This section determines, by PBE+D3(BJ) calculations in VASP, the strain along [1-100] under uniaxial stress for which the volume per atom of ZrHfS4 (P-3m1) is 21.22 Å³, within 0.03 Å³. No settings other than -4.5, -3, -1.5 and 0 % are accessible to calculation.

The initial run is made at 0 % and gives 21.65 Å³.

At this stage the result was too high. It is known that stretching a crystal usually gives it more volume. Accordingly, the search moved to −3 %, where the calculated value was 21.22 Å³.

As this is within the tolerance of the target value, no further runs were made. The search required two runs.